**Finding the strain along [001] under uniaxial stress that gives MnNi3 (P4/mmm) a chosen uniaxial stress**

For MnNi3 (P4/mmm), we search for the strain along [001] under uniaxial stress that brings the uniaxial stress to −1.7 GPa, allowing a deviation of 0.2 GPa. All runs use PBE in VASP 6.6.1. Only the following settings are available for runs: -1.6, -0.8, +0.8 and +1.6 %.

We begin at +1.6 % and obtain 2.3 GPa. Our current result is too high. We know that more stretching needs more tensile stress, and this tells us to move to +0.8 %. There the value is 1.1 GPa.

From a straight line through the last two points we estimate −1.07 %. The closest setting available is −0.8 %, giving −1.1 GPa. A straight line through the last two runs reaches the target at about −1.24 %. The nearest available setting is −1.6 %, which gives −2.1 GPa. The available settings −1.6 % and −0.8 % are neighbours, and the target of −1.7 GPa lies between their results, yet neither result is within the tolerance. The closest of the two is −1.6 %, with −2.1 GPa. A straight line between the two results reaches the target at about −1.28 %.

The runs discussed so far are summarised below, in the sequence in which they were performed.

| strain (%) | uniaxial stress (GPa) |
|---|---|
| 1.6 | 2.3 |
| 0.8 | 1.1 |
| −0.8 | −1.1 |
| −1.6 | −2.1 |